Which pressure gives GaAlN2 (R3m) a volume per atom of 10.751 Å³, within 0.010 Å³? Runs with PET-MAD-S 1.6 in UPET are used to find it. Runs are available only at 0, 1.5, 3 and 4.5 GPa.

Run one is at 0 GPa and gives 10.911 Å³. The last result was too high. The next setting was chosen on the side indicated by a known effect. That effect is that pressure lowers the volume per atom. With 3 GPa, the value is 10.750 Å³. The target of 10.751 Å³ is reached within the tolerance. The search ends here after two runs. An exact value of 10.751 Å³ would lie at about 2.98 GPa, by interpolation between the runs.